For Ta3CN2 (Pmm2), I searched for the strain along [100] under uniaxial stress that brings the density to 14.058 g/cm³ ± 0.009 g/cm³. All runs used PET-OMAD-S in UPET 0.3.1. Only the settings -2.4, -1.6, -0.8 and 0 % are open to me for calculations.

I began with a run at −0.8 %, which gave 14.116 g/cm³. So far the result is too high. It is known that stretching a crystal usually lowers its density. On that basis I continued with 0 %, which gave 14.053 g/cm³. The result lies within the tolerance of the target, so no further runs are needed.